The task is to find, among 10 crystals of space group P6_3mc, a crystal whose formation energy is -0.4384 eV/atom to within 0.0500 eV/atom. Each candidate is calculated separately using VASP with rev-vdW-DF2.

I start from earlier calculations, which give the mean nearest-neighbour distance for every candidate:

| candidate | mean nearest-neighbour distance (Å) |
|---|---|
| GeSn3C2 | 2.2812 |
| GePb4C3 | 2.3706 |
| CdPbSeS | 2.6751 |
| SbTeCl | 2.9470 |
| PtSeS | 2.4564 |
| SiC | 1.8919 |
| ZnPbSeS | 2.5306 |
| HgPbSeS | 2.6973 |
| Si3GeC2 | 1.9803 |
| MoTeSe | 2.6103 |

Among crystals of space group P6_3mc, earlier results show that a larger mean nearest-neighbour distance mostly goes with a lower formation energy. I let this guide which candidate to try.

1. The first candidate is GeSn3C2, with a formation energy of 0.7337 eV/atom.
2. Above target, so the next candidate is SbTeCl, with a larger mean nearest-neighbour distance of 2.9470 Å. It gives -0.5340 eV/atom.
3. Since the result is too low, I moved to CdPbSeS, whose mean nearest-neighbour distance is smaller at 2.6751 Å. The result is -0.5123 eV/atom.
4. The value is below the target. I therefore chose MoTeSe, with its smaller mean nearest-neighbour distance of 2.6103 Å, and got -0.4478 eV/atom.

This crystal meets the target of -0.4384 eV/atom, and I stopped the search here.